We want the pressure at which the product of resistivity and mean free path of NbN (WC type) comes to 55.52 ×10⁻¹⁶ Ω m², give or take 0.10 ×10⁻¹⁶ Ω m². Calculations with PBEsol in VASP should tell us. Keep in mind that the calculations can only be done at 0, 1.5, 3 and 4.5 GPa.

Starting point: 0 GPa, which gives 57.09 ×10⁻¹⁶ Ω m². Too high at the very first setting, which was already at the edge of the range. So the search can only continue on one side, and 1.5 GPa is the next stop. It returns 55.86 ×10⁻¹⁶ Ω m². Still short of the target after a step in the right direction, we continue to 3 GPa, which gives 55.47 ×10⁻¹⁶ Ω m². That is inside the tolerance, so the search stops here after three runs.